Finding a wanted volume per atom among crystals of space group P-1

Among 14 crystals of space group P-1, one with a volume per atom of 13.240 Å³ is sought. The tolerance is 0.500 Å³. Candidates are calculated one after the other with MACE-MPA-0 in MACE 0.3.16. Each candidate's mean atomic mass is given in the following table.

```
candidate       mean atomic mass (u)
CaMg5W2O12                        36
ReSb4                            135
NiPdH4S2O10                       22
Y2Sc4AlInN8                       38
RuP4                              45
Y2Sc4As3Te3                       80
Li3InMo2As2O14                    32
SrCaMg2O8                         25
In2PO5                            43
CoCuP4                            41
Li3AlMo2As2O14                    28
Y4Al2Si4SnPb                      71
Li3GaMo2As2O14                    30
HfSi2SnO8                         40
```

The candidates are crystals of space group P-1. For such crystals of space group P-1, earlier results link a higher mean atomic mass with a larger volume per atom in most cases. The choice relies on this link. A first calculation for RuP4 gives 15.608 Å³. The result is too high. Next comes Li3InMo2As2O14, with a lower mean atomic mass of 32 u. Its value is 12.615 Å³. The last two results suggest, on a straight line, a mean atomic mass of about 35 u. The nearest candidate still open is CaMg5W2O12 (36 u). Its result is 11.391 Å³. For CaMg5W2O12, the value went the wrong way. The rule of thumb failed here. The mean atomic mass alone does not decide. The search continues. Since the result is too low, we pick a crystal with a higher mean atomic mass, namely In2PO5 (43 u), and get 13.181 Å³. This crystal is the one sought. The search ends.